Among 14 crystals that contain tungsten, a crystal with a density of 16.4 g/cm³, within 0.4 g/cm³, is sought. Candidates are calculated one after another with r2SCAN, using the unnamed plane-wave code. The mean atomic mass is already known for each candidate and is listed in the following table.

```
candidate          mean atomic mass (u)
TaWMoC2 (R3m)                     96.95
Al5CuWMo (P4/mmm)                 59.78
TaCuW2 (P4mm)                    153.04
WP (Pnma)                        107.41
W2GeC (R-3m)                     113.08
V3Ir4W (Imm2)                    138.19
WMo (CsCl type)                  139.90
NbCrW2N4 (P3m1)                   71.08
Ta3W2N5 (P-6m2)                   98.06
VWN2 (Imm2)                       65.70
Nb3W (Fm-3m)                     115.64
AgIr2W (P4/mmm)                  169.04
TiAlIrW (F-43m)                  112.73
W3MoO12 (Pmm2)                    52.47
```

For crystals that contain tungsten, the density is mostly higher where the mean atomic mass is higher, according to earlier results. This relation informs the selection. The search starts with WP, for which the calculation gives 12.3 g/cm³. This is below the target, so a crystal with a higher mean atomic mass is taken next. The choice is TaCuW2, whose mean atomic mass is 153.04 u, and it gives 16.5 g/cm³. This lies within the tolerance, and the crystal is accordingly the one being looked for.